Which pressure gives MnGaPd2 (Heusler) a maximum atomic spin moment of 4.05 μB, within 0.01 μB? Calculations with WC, carried out in PySCF 2.15.1, settle this. The crystal structures were relaxed beforehand with PBEsol. The accessible settings are limited to 0, 5, 10 and 20 GPa.

Starting at 0 GPa, the calculation returns 4.15 μB. The first run used an extreme setting, and its value was too high. Only settings on one side therefore remain. The next run uses 10 GPa. It gives 4.05 μB. The target of 4.05 μB is thus met within the tolerance. The search ends after two runs.